# CaF2 (fluorite): finding the pressure that gives a chosen Young's modulus

At what pressure does the Young's modulus of CaF2 (fluorite) reach 141.5 GPa, within 2.0 GPa? Calculations with PBEsol in VASP answer this question. Calculations can be run only at the settings 0, 4, 8 and 16 GPa.

The search starts at 0 GPa, where the value is 108.6 GPa. The opening run sat at one end of the range of settings. Its value is too low. This leaves only the settings on one side. The search continues with 4 GPa, which yields 120.0 GPa.

By a linear estimate, the target lies at about 11.5 GPa. The closest setting we can use is 8 GPa, which gives 129.2 GPa. A straight line through the last two runs reaches the target at about 13.3 GPa. The nearest available setting is 16 GPa, and it gives 141.9 GPa. The result falls within the tolerance around the target. The search is complete after four runs.